### MgZnO2 (R-3m): setting the in-plane stress by biaxial strain in the (0001) plane

For MgZnO2 (R-3m), runs with RPBE in SIESTA search for the biaxial strain in the (0001) plane that brings the in-plane stress to -3.12 GPa, within 0.70 GPa. Runs are possible only at -2, -1, +1 and +2 %.

The search begins at -2 %, with a result of -7.21 GPa.

Next is +1 %, chosen because more stretching needs more tensile stress and the value so far is too low. It gives 3.10 GPa.

By a linear estimate, the target lies at about -0.8 %. Running at the nearest setting, -1 %, yields -3.39 GPa.

This falls within the tolerance, so the search for -3.12 GPa ends with three runs.